### Which share of Ni replaced by Pd gives Ni (fcc) the wanted net spin moment per atom

This search looks for the share of Ni replaced by Pd at which the net spin moment per atom of Ni (fcc) comes to 0.54 μB, within 0.02 μB, using PBE in Quantum ESPRESSO 7.5. The crystal structures come from a prior relaxation with PBEsol. For this question, the workflow performs runs at 0, 25, 50 and 75 % and at no intermediate setting.

The search begins at 75 %, with a result of 0.35 μB. The opening run at the extreme setting falls short of the target. This leaves settings on one side only, and 25 % comes next, with a result of 0.61 μB. From a linear estimate on the last two points, the target lies at about 38 %. The run at the nearest setting, 50 %, gives 0.55 μB. This value falls within the tolerance, and the search concludes.